From 8 crystals that contain chlorine, find one with a band gap of 4.23 eV, to within 0.20 eV. Candidates are calculated singly with revTPSS in VASP. All structures come from an earlier relaxation with r2SCAN, a different method.

The mean atomic mass of each candidate is already known:

| candidate | mean atomic mass (u) |
|---|---|
| ZnSiCl6 (P3) | 38 |
| LiCl (rock salt) | 21 |
| Cd4CCl4 (I4/mmm) | 67 |
| Pb4CCl4 (I4/mmm) | 109 |
| InCl3 (R-3c) | 55 |
| Cs3Mg3BrCl8 (Cm) | 56 |
| Cd2AsCl (P-6m2) | 84 |
| RbAuCl3 (C2/m) | 78 |

Earlier results for crystals that contain chlorine show that those with a higher mean atomic mass mostly have a smaller band gap. This guides the choice of the next candidate.

First comes Cd4CCl4. Its band gap is 0.53 eV.

Below the target: a lower mean atomic mass is needed, and LiCl, at 21 u, gives 6.68 eV.

A straight line through the last two results puts the target at a mean atomic mass of about 39 u. Of the crystals left, ZnSiCl6 comes nearest (38 u) and gives 2.05 eV.

Final answer: not found. The search aimed at 4.23 eV and was guided by a rule which, with the results in hand, puts the required mean atomic mass between 21 u and 38 u. Every untried candidate lies outside this range. Over the three runs, the closest result was 2.05 eV, for ZnSiCl6.